## The biaxial strain in its plane required for a chosen band gap in MgPbO2 (single layer)

In this exercise, the biaxial strain in its plane is varied until the band gap of MgPbO2 (single layer) equals 1.945 eV within 0.020 eV. The values are calculated with PBEsol using GPAW 26.7.0. Runs may be carried out at 0, +1, +2 and +4 %, and at no other settings.

The first run, at +2 %, gives 1.821 eV. The value falls short of the target, but one run does not tell us which way to proceed. We therefore try +4 %, which gives 1.600 eV. A straight line through the last two runs reaches the target at about +0.9 %. The nearest available setting is +1 %, which gives 1.943 eV. This agrees with the target within the tolerance, and the search concludes.